Let's search 10 crystals that contain germanium for one whose effective electron mass comes to 0.325 mₑ, within 0.020 mₑ, calculating one candidate at a time with rev-vdW-DF2 in VASP 6.6.1. We can write down the minimum direct gap for each candidate, since earlier calculations already give it:

| candidate | structure | minimum direct gap (eV) |
|---|---|---|
| ZnGeSeS | P-6m2 | 0.54 |
| Ge2BrN | Pmn2_1 | 1.06 |
| GeH | P-3m1 | 0.72 |
| GeSn3O4 | I4mm | 1.79 |
| Zn5Ge3O8 | Cm | 0.51 |
| GeSnS4 | P-3m1 | 1.02 |
| GePbO2 | Pc | 2.34 |
| Ge2H2O3 | R-3 | 4.51 |
| GeBi3SbTe7 | P3m1 | 0.32 |
| CdGeO2 | P4/nmm | 1.72 |

So for crystals that contain germanium, earlier results say the minimum direct gap and the effective electron mass mostly rise together. A larger minimum direct gap tends to mean a larger effective electron mass, and we pick on that basis. Our first calculation is for GeH, which comes to 0.050 mₑ. Below the target. Next is GeSn3O4, whose minimum direct gap is larger at 1.79 eV, giving 0.281 mₑ. This undershoots. The search turns to GePbO2, whose minimum direct gap is larger at 2.34 eV. The result is 0.591 mₑ. Between 1.79 eV and 2.34 eV: that's the minimum direct gap the wanted crystal should have, judging by the results and the rule we followed. Unfortunately, none of the untried candidates has a minimum direct gap in that interval, so there's nothing left to pick. Of the three runs we made, the one that got nearest was for GeSn3O4, at 0.281 mₑ.